# Strain along [001] under uniaxial stress needed for a given density in SrLi2TaNbO7 (I4mm)

Question: at which strain along [001] under uniaxial stress does the density of SrLi2TaNbO7 (I4mm) reach 5.53 g/cm³, within 0.01 g/cm³? Calculations with MACE-MPA-0 in MACE 0.3.16 answer it. Only the settings -3, -2, -1 and 0 % are available for runs.

The search starts at 0 %, which gives 5.43 g/cm³.

−2 % is chosen next, because the value is too low and stretching a crystal usually lowers its density. It gives 5.50 g/cm³.

Drawing a straight line through the last two results puts the target near −2.9 %. The run at −3 %, the nearest setting, gives 5.54 g/cm³.

This matches the target of 5.53 g/cm³ within the tolerance, so the search ends after three runs.